A crystal with a chosen work function among films with (0001) faces

This entry follows a search among 12 films with (0001) faces for a work function of 4.13 eV, to within 0.06 eV. Each candidate was calculated in turn with r2SCAN in the unnamed code. Previous calculations already provide the mean nearest-neighbour distance for all candidates. They are collected in the table.

| candidate | crystal structure | film | mean nearest-neighbour distance (Å) |
|---|---|---|---|
| MoPb2(0001) | P6_222 | 12.6 Å | 2.86 |
| Pt2Si3(0001) | P6_3/mmc | 6.1 Å | 2.41 |
| Ti3Ga(0001) | P6_3/mmc | 16.1 Å | 2.78 |
| InMo3Te3(0001) | P6_3/m | 11.5 Å | 2.79 |
| BaMo3Se3(0001) | P6_3/m | 11.2 Å | 2.70 |
| Nb3S4(0001) | P6_3/m | 6.7 Å | 2.40 |
| Co(0001) | – | 10 Å, Co at the surface | 2.42 |
| Mg3Sn(0001) | P6_3/mmc | 12.9 Å | 3.10 |
| Na3Bi(0001) | P6_3/mmc | 14.0 Å | 3.24 |
| TaGe2(0001) | – | 9 Å, Ge at the surface | 2.57 |
| ZrFe6Ge4(0001) | R-3m | 19.7 Å | 2.53 |
| W4Mo(0001) | R-3m | 4.5 Å | 2.48 |

Within films with (0001) faces, the mean nearest-neighbour distance and the work function have mostly moved in opposite directions in earlier results: a larger mean nearest-neighbour distance, a smaller work function. That helps decide where to look.

First in line is ZrFe6Ge4(0001). Its work function is 5.14 eV. That is too high, so a crystal with a larger mean nearest-neighbour distance comes next: Mg3Sn(0001), with a mean nearest-neighbour distance of 3.10 Å. It gives 3.59 eV. Drawing a straight line through the two most recent results gives a mean nearest-neighbour distance of roughly 2.90 Å. Among those left, MoPb2(0001) (2.86 Å) is nearest, and its result is 4.14 eV. The search is finished: this is the crystal that was sought, found after three runs.